For 11 films that contain tellurium, the aim was to find one with an electron affinity of 3.81 eV, within 0.01 eV. The electron affinity was obtained one candidate at a time, with HISS in the unnamed code. The calculations were done on structures that had previously been relaxed with HSE06. Listed below is the band gap of each candidate, taken from earlier calculations.

\begin{tabular}{lrrr}
\hline
candidate & crystal structure & film & band gap (eV) \\
\hline
Ga2In2Te5S(010) & Cm & 8.3 Å & 2.3 \\
Ag2GeTeS2(100) & Imm2 & 4.1 Å & 2.7 \\
MgHgTe2(110) & I-42d & 9.1 Å & 2.5 \\
In2GeTe(110) & I-42d & 4.5 Å & 2.0 \\
Sn2Te5(100) & C2/m & 17.5 Å & 1.4 \\
Sc2TeS2(010) & Immm & 12.6 Å & 2.3 \\
Ga2GeTe(110) & I-42d & 16.8 Å & 1.3 \\
TeO2(100) & P2\_12\_12\_1 & 4.3 Å & 5.5 \\
Mg2CdHgTe4(11-20) & P3m1 & 9.2 Å & 2.6 \\
Pb5Te3Se2(11-20) & R-3m & 8.9 Å & 1.6 \\
ZnTe(11-20) & P6\_422 & 5.0 Å & 2.1 \\
\hline
\end{tabular}

Among films that contain tellurium, earlier results indicate that the electron affinity is mostly smaller where the band gap is larger. This served as a guide in the search. First, TeO2(100) was calculated, with a result of 1.84 eV. Too low a result was obtained, and the next candidate, Pb5Te3Se2(11-20), was picked for its smaller band gap of 1.6 eV. Its result is 3.61 eV. Too low, so the search moved to a smaller band gap, choosing Ga2GeTe(110) at 1.3 eV. It gave 3.81 eV. This lies within the tolerance, and the search was stopped after three runs, with this crystal as the result.